At which pressure does Ti (hcp) attain a lattice parameter c of 4.4920 Å, within 0.0080 Å? The question was addressed by a series of PBEsol calculations in VASP 6.6.1. Calculations are available only at 0, 4, 8, 12 and 16 GPa.

The search was started at 4 GPa, where a value of 4.5305 Å was obtained. Because pressure usually shortens the lattice parameters, a result that is too high indicates on which side the next setting lies. 12 GPa was therefore run, giving 4.4552 Å. A straight line through the last two runs reaches the target at about 8.1 GPa. The nearest available setting, 8 GPa, gave 4.4904 Å. With this result inside the tolerance, the search was concluded after three runs.